### Screening of single layers for ionisation energy

Which of 11 single layers has an ionisation energy of 5.500 eV, within 0.100 eV? The ionisation energy is calculated for one candidate at a time with SCAN in VASP. All structures are those obtained by prior relaxation with PBE. The band gap of each candidate, known from earlier calculations, is listed below.

```
candidate  band gap (eV)
CdGeCl6             2.90
CdSnCl6             3.41
PbS                 1.54
Pb4S3O              1.10
SnSeS               1.18
Hf3SeS5             1.36
CdSiCl6             4.30
Ge2TeSe             1.04
Ge2BrN              1.21
GeSnBrN             1.01
MgHgCl4             2.92
```

Earlier results for single layers show that those with a larger band gap mostly have a higher ionisation energy, which guides the choice of candidates.

For SnSeS, the first candidate, the ionisation energy comes out as 6.505 eV. The value is too high. GeSnBrN is calculated next, because its band gap of 1.01 eV is smaller. The result is 5.547 eV. This crystal is therefore the one sought, and the search ends.